# Search over thickness of a film with (110) faces for a target surface energy of NbC (zinc blende)

At which thickness of a film with (110) faces does the surface energy of NbC (zinc blende) reach 1.651 J/m², within 0.010 J/m²? SevenNet-l3i5 calculations in SevenNet 0.13.0 are used to find out. Only 3.4, 5.1, 6.8 and 8.6 Å can be used as settings for the runs.

A first calculation at 6.8 Å returns 1.682 J/m².

This is too high, and one run does not show which way to go. A second run at 3.4 Å gives 1.849 J/m².

The result moved away from the target. Reversing direction, the next run at 8.6 Å returns 1.657 J/m².

With the result this close to 1.651 J/m², within the tolerance, no further runs are needed. The search took three runs.